### Search over shear strain between [11-20] and [1-100] for a target mean nearest-neighbour distance of YScInN3 (P3m1)

Task: find the shear strain between [11-20] and [1-100] at which YScInN3 (P3m1) has a mean nearest-neighbour distance of 2.3131 Å ± 0.0010 Å, using PBE in VASP. The available settings are 0, +1.5, +3 and +4.5 %, and no others.

We start at 0 % and obtain 2.3319 Å. Since the first run, at an extreme setting, came out too high, the search can only move in one direction. +3 % is next and yields 2.3126 Å. That meets the target 2.3131 Å within the tolerance. Search complete after two runs. By interpolation, the setting for exactly 2.3131 Å is about +2.92 %.